Which of 9 crystals that contain cobalt has a mean nearest-neighbour distance of 2.645 Å, within 0.030 Å? Candidates are calculated one by one, using PET-OMat-S in UPET. The candidates and their known mean atomic masses are listed below.

| candidate | structure | mean atomic mass (u) |
|---|---|---|
| CoCuAg2 | Heusler | 84.55 |
| CoNiCuAgSn4 | Pm | 95.49 |
| ZrCo6NiGe5 | P-6m2 | 66.67 |
| LiCoSeO | R3m | 40.21 |
| Al9CdCoMo | P-6m2 | 42.51 |
| CoNi2PtB2 | Fmm2 | 65.50 |
| FeCoPd2 | P2/m | 81.90 |
| CdCo3O4 | P-4m2 | 44.15 |
| Co2SeC | Pmn2_1 | 52.21 |

In crystals that contain cobalt, earlier calculations show the mean nearest-neighbour distance tending to be larger when the mean atomic mass is higher. Candidates are chosen with this in mind.

We began with LiCoSeO, which gives 2.127 Å.

Next comes CoCuAg2, chosen for its higher mean atomic mass of 84.55 u because the last result was too low, and it yields 2.675 Å.

This is the crystal sought, and the search ends after two runs.